This search looks for the share of Br replaced by Cl that brings the Poisson's ratio of AgBr (rock salt) to 0.415, with a tolerance of 0.001, using PBE calculations run in VASP. We were able to run the calculations at 0, 25, 50, 75 and 100 %, and at no other settings.

Starting at 0 %, we obtain 0.397. The starting setting was at one end of the range, and the value it produced is too low. This leaves only settings on one side to try. We therefore continue with 25 %, which yields 0.402. Based on a linear estimate through the last two runs, the target should lie at about 90 %. At 100 %, the nearest available setting, the result is 0.424. Drawing a straight line through the two most recent points gives roughly 69 % for the target. The closest setting we can use is 75 %, and it yields 0.416. The search is therefore complete after four runs.